I wanted to find out which of 14 crystals that contain gallium had a band gap of 4.98 eV, within 0.10 eV. The candidates were calculated one at a time with GLLB-SC in GPAW. Before these calculations, all structures had been relaxed with r2SCAN.

The table below gives the mean atomic mass of every candidate, which was known before the search.

\begin{tabular}{lrr}
\hline
candidate & structure & mean atomic mass (u) \\
\hline
AgGaS2 & I-42d & 60 \\
GaAlP2 & I-42d & 40 \\
AlGaIn2AsP3 & Amm2 & 62 \\
GaN & NiAs type & 42 \\
GaAgSe2 & I-42d & 84 \\
AlGaB4N6 & Pm & 19 \\
CaGa2Se4 & I-4 & 71 \\
Al2GaSbAs2 & I-4m2 & 66 \\
Al2GaN3 & P-3m1 & 28 \\
Al2GaInN4 & Amm2 & 37 \\
Ga2TeSe2 & P1 & 85 \\
Ga3AlN4 & P3m1 & 37 \\
AlGa2In3P6 & Pm & 58 \\
ZnGa2S4 & I-4 & 48 \\
\hline
\end{tabular}

Among crystals that contain gallium, a higher mean atomic mass had mostly come with a smaller band gap in earlier results, so this trend was followed when picking candidates.

For the first candidate, Al2GaInN4, the band gap was 2.95 eV. This was too low, so a crystal with a lower mean atomic mass was chosen next: AlGaB4N6, whose mean atomic mass was 19 u. It gave 4.92 eV. The result was within the tolerance, so this crystal was the one looked for.